# Band gap of AlP (zinc blende) as a function of thickness of a film with (110) faces

For AlP (zinc blende), which thickness of a film with (110) faces gives a band gap of 2.30 eV, within 0.02 eV? Each run is a PBE0@PBE calculation in GPAW 26.7.0. Before these calculations, the structures were relaxed with PBEsol. Runs can be made only at 5.8, 9.7, 13.6 and 17.4 Å. Settings in between cannot be run.

A first calculation at 17.4 Å yields 2.47 eV. The first run used a setting at one end of the range. Its result was too high. Only settings on one side remain. The next run uses 13.6 Å and gives 2.36 eV.

Not far enough yet. Continuing in the same direction, the run at 9.7 Å gives 2.30 eV. The tolerance is met. The search stops here.

Below is every run from the text above, in the order of calculation.

```
thickness (Å)  band gap (eV)
17.4                    2.47
13.6                    2.36
9.7                     2.30
```